We looked for the strain along [001] under uniaxial stress at which the maximum zone-centre phonon frequency without LO shift of Li2MgZrO4 (I-4m2) comes to 830.7 cm⁻¹, give or take 0.8 cm⁻¹. All runs were done with rigid-ion Morse in LAMMPS 22 Jul 2025. Keep in mind that results exist only at -0.8, 0, +0.8 and +1.6 %.

The first run, at 0 %, gives 825.1 cm⁻¹. The target is higher than that, but one point isn't enough to know which way to go. A run at +1.6 % gives 835.5 cm⁻¹. From the last two runs, a linear estimate gives roughly +0.86 %. The next run is at +0.8 %, the nearest available, and gives 830.5 cm⁻¹. This lands within the tolerance around the target of 830.7 cm⁻¹, so no further runs are needed.

All runs mentioned so far are collected below, in the order they were carried out.

```
strain (%),"max. phonon at Γ, no LO shift (cm⁻¹)"
0,825.1
1.6,835.5
0.8,830.5
```